Looking for the share of Al replaced by Ga that gives Al4SbAs3 (P-43m) a band gap of 0.40 eV (within 0.03 eV). Using PBEsol in VASP 6.6.1. We can compute at 0, 25, 50, 75 and 100 % and at no other settings.

Started at 25 %. Result: 0.53 eV. Over the target. A second setting is needed, 0 %. Result is 0.63 eV. From a straight line through the last two results: about 58 %. Nearest setting, 50 %, gives 0.38 eV. 0.38 eV at 50 %. Close enough to 0.40 eV. Search finished after three runs.